Calculations with PET-OMat-S in UPET are performed on one candidate at a time to find which of 11 films that contain scandium has a surface energy of 2.4 J/m², within 0.1 J/m².

As a starting point, the mean nearest-neighbour distance of each candidate, as determined in earlier calculations, is shown below.

| candidate | crystal structure | film | mean nearest-neighbour distance (Å) |
|---|---|---|---|
| Ba2ScAsC(11-20) | P-6m2 | 8.3 Å | 2.74 |
| Sc5InN6(100) | C2/m | 9.5 Å | 2.14 |
| ScInN2(110) | P4/mmm | 9.2 Å | 2.24 |
| Sc2Sb(101) | P4/nmm | 11.0 Å | 2.94 |
| GdScSi2(010) | Amm2 | 6.3 Å | 2.63 |
| ScNbSi2(100) | Pmn2_1 | 3.7 Å | 2.53 |
| Sc5As4Se(110) | I4/m | 18.1 Å | 2.66 |
| Sc2Ge2Te4Se(010) | Cm | 11.5 Å | 2.74 |
| ScTaB2(100) | Pmn2_1 | 7.8 Å | 2.07 |
| Sc2GeTe2Se2(010) | Imm2 | 14.2 Å | 2.69 |
| Sc3Al(111) | Cu3Au type | 5.1 Å | 2.90 |

Earlier results indicate that, within films that contain scandium, the surface energy mostly falls as the mean nearest-neighbour distance rises: those with a larger mean nearest-neighbour distance have a lower surface energy. The search was directed on this basis.

A value of 2.6 J/m² is found for the first candidate, ScTaB2(100). The value is too high, and Sc5InN6(100), having a larger mean nearest-neighbour distance of 2.14 Å, is therefore examined. It gives 2.5 J/m². The target of 2.4 J/m² is reached within the tolerance, and the search was completed after two runs with this crystal.